The task was to determine at which pressure In2Ag2Au (Aea2) has a lattice parameter c of 9.44 Å to within 0.01 Å. I answered it with PET-OMAD-S runs in UPET. Calculations can be carried out at 0, 2, 4 and 8 GPa and at no other setting.

At 4 GPa, the first result was 9.37 Å. The last value was too low. Because pressure usually shortens the lattice parameters, I chose 0 GPa for the next run, and it gave 9.53 Å.

The linear estimate from the two latest runs is 2.2 GPa. Taking the nearest setting, 2 GPa, I obtained 9.44 Å. The result lies within the tolerance of the target, so no further runs are needed.